**Which of the crystals of two elements has the Young's modulus we are after?**

The search is for one of 11 crystals of two elements with a Young's modulus of 164.9 GPa, give or take 10.0 GPa. Each candidate is calculated in turn with PBEsol in the unnamed code. We can start from earlier results, which give the following values of mean nearest-neighbour distance for the candidates.

| candidate | mean nearest-neighbour distance (Å) |
|---|---|
| Hf2Ta3 (C2/m) | 2.854 |
| SnC7 (P-43m) | 1.705 |
| WMo3 (Fm-3m) | 2.716 |
| SnO2 (fluorite) | 2.202 |
| MnS (rock salt) | 2.478 |
| YS (rock salt) | 2.730 |
| Nb2Mo (I4/mmm) | 2.758 |
| RhSn2 (fluorite) | 2.737 |
| AuSn (NiAs type) | 2.816 |
| CoGe2 (fluorite) | 2.420 |
| InAg5 (P-62m) | 2.895 |

Previous results give us a rule of thumb for crystals of two elements. When their mean nearest-neighbour distance is larger, their Young's modulus is mostly lower, and this guides the choice. Our first calculation, for AuSn, gives 64.3 GPa. Since the value falls short, we look for a smaller mean nearest-neighbour distance and choose MnS, with 2.478 Å. Its result is 110.1 GPa. The last two results, joined by a straight line, reach the target at a mean nearest-neighbour distance of about 2.074 Å. Among the remaining crystals, SnO2 is nearest with 2.202 Å, giving 170.2 GPa. This crystal fits the target of 164.9 GPa, and the search ends here.